The question is what biaxial strain in the (001) plane brings the mean nearest-neighbour distance of AlGa4InAs6 (Cm) to 2.461 Å, give or take 0.001 Å. It is settled by PBEsol calculations in the unnamed code. Runs are possible only at 0, +1.2, +2.4 and +3.6 %.

A first run is made at +2.4 %. It gives 2.477 Å. 0 % is tried next because the value so far is too high and stretching a crystal usually moves its atoms apart. The result is 2.461 Å. This lies close enough to the target of 2.461 Å, and the search stops after two runs.